Using r2SCAN in VASP, the density of ZrSiC2 (P3m1) is calculated at several values of the biaxial strain in the (0001) plane until it comes to 4.67 g/cm³, within 0.02 g/cm³. The available settings are -4.5, -3, -1.5 and 0 %. Runs at other values are not possible.

Run 1 is at 0 %. It gives 4.45 g/cm³. Current value: too low. Because stretching a crystal usually lowers its density, the search moves toward −1.5 %. Result: 4.52 g/cm³. Drawing a straight line through the last two points puts the target near −4.7 %. We run at −4.5 %, the closest setting, and get 4.70 g/cm³. Since the results at −4.5 % and −1.5 % bracket the target, we try −3 %, which lies in between, and get 4.61 g/cm³. No available setting meets the tolerance. The target 4.67 g/cm³ falls between the results of the neighbouring settings −4.5 % and −3 %. Of these, −4.5 % comes closest, at 4.70 g/cm³. Drawing a straight line between the two results, the target would be reached at about −4.0 %.